At which pressure does the lattice parameter a of MgS (rock salt) come to 4.972 Å, within 0.010 Å? I used revTPSS calculations in VASP 6.6.1 to find out. Calculations are possible at 0, 5, 10 and 15 GPa only, and at no other setting.

At 0 GPa, the first run gives 5.212 Å. So far the value is too high. Since pressure usually shortens the lattice parameters, I moved to 10 GPa, which gives 5.033 Å.

The linear estimate from the last two runs is about 13.4 GPa. I used 15 GPa, the nearest setting available, and it gives 4.966 Å. That result lies close enough to the target of 4.972 Å, and the search stops after three runs.